From 10 crystals of three elements, find one with a formation energy of -1.480 eV/atom, to within 0.100 eV/atom. Candidates are calculated singly with SevenNet-l3i5 in SevenNet. From earlier calculations, the candidates have the mean nearest-neighbour distances shown in the table.

```
candidate  structure  mean nearest-neighbour distance (Å)
MnCoPt6         P4mm                                 2.76
ZrNbO4          R-3m                                 2.20
HfSnS4        I4_1/a                                 2.51
Ag3Au3Sn2        R3m                                 2.90
Hf3SiO8         P2/m                                 1.96
CaGeN2         I-42d                                 2.02
AlIn4Sb5         R3m                                 2.82
ZnFe2Ru      Heusler                                 2.56
ZrSiO4        P4/mmm                                 2.07
AlRe2B2         Cmmm                                 2.14
```

Guide for the choice: in earlier results for crystals of three elements, the formation energy is mostly higher where the mean nearest-neighbour distance is larger. For MnCoPt6, the first candidate, the calculation gives -0.216 eV/atom. That is too high, so a crystal with a smaller mean nearest-neighbour distance comes next: HfSnS4, with a mean nearest-neighbour distance of 2.51 Å. It gives -0.817 eV/atom. A straight line through the last two results puts the target at a mean nearest-neighbour distance of about 2.23 Å. Of the crystals left, ZrNbO4 comes nearest (2.20 Å) and gives -2.742 eV/atom. Result: no crystal found. From the results so far and the rule that guided the search, the wanted crystal should have a mean nearest-neighbour distance between 2.20 Å and 2.51 Å, yet none of the untried candidates falls in that range. The closest result was that of HfSnS4, with -0.817 eV/atom.